The search covers 14 single layers that contain sulfur. Electron affinity is calculated successively with rev-vdW-DF2 in VASP until a value within 0.070 eV of 4.072 eV is found. Input structures: relaxed with PBE+D3(BJ).

The table lists the band gap of every candidate, taken from earlier calculations.

| candidate | band gap (eV) |
|---|---|
| GaS | 2.50 |
| Mo2SeS3 | 1.70 |
| ZrS2 | 1.07 |
| WTeS | 1.33 |
| WS2 | 1.93 |
| Bi2S3 | 1.11 |
| MoSeS | 1.68 |
| Hf3TiS8 | 0.58 |
| WMoSe2S2 | 1.73 |
| W2SeS3 | 1.82 |
| Sb2S3 | 0.75 |
| ZrSnS4 | 0.24 |
| MoS2 | 1.79 |
| SnS2 | 1.51 |

Among single layers that contain sulfur, a larger band gap has mostly gone with a smaller electron affinity in earlier results, and the search uses this.

First calculated: WMoSe2S2, with an electron affinity of 3.945 eV. Below target. A candidate with a smaller band gap is taken: MoSeS, band gap = 1.68 eV, giving 4.099 eV. The result matches 4.072 eV, so this crystal is the one sought. The search ends after two runs.